## Finding the biaxial strain in its plane that gives SnSe (single layer) a chosen mean nearest-neighbour distance

Calculations with PET-OMat-S, run in UPET, can tell us at which biaxial strain in its plane the mean nearest-neighbour distance of SnSe (single layer) comes to 2.7328 Å, within a tolerance of 0.0005 Å. It helps to keep in mind that the calculations cover just -2, -1, 0, +1 and +2 %, and nothing beyond these settings.

The first run, at +2 %, gives 2.7240 Å. The first run already used a setting at one end of the available range, and its result came out too low. That leaves only settings on one side to try, so the next run uses 0 %. It gives 2.7294 Å. Drawing a straight line through the two most recent results points to about -1.3 %. We take the closest setting, -1 %, and get 2.7316 Å. A linear estimate from the last two runs puts the target near -1.5 %. The nearest setting we can use is -2 %, and it yields 2.7339 Å. Here the search comes up empty. The results for -2 % and -1 % lie on either side of 2.7328 Å, and there is no setting between them to try. Neither is within the tolerance, though -2 % is the closer one, with 2.7339 Å. Joining the two results with a straight line gives an estimate of about -1.5 %.